Aim: the biaxial strain in the (0001) plane that brings the mean nearest-neighbour distance of GaN (wurtzite) to 1.9518 Å, within 0.0010 Å. Method: rSCAN in GPAW 26.7.0. The protocol allows runs at -1, -0.5, 0, +0.5 and +1 % and at no other settings.

Run 1 is at 0 %. It gives 1.9632 Å. So far the value is too high. It is known that stretching a crystal usually moves its atoms apart. I therefore choose -0.5 % as the next setting and obtain 1.9576 Å.

From a straight line through the last two results, I expect the target near -1.02 %. At -1 %, the nearest setting I can use, the result is 1.9520 Å. With this the target is met, and I close the search after three runs.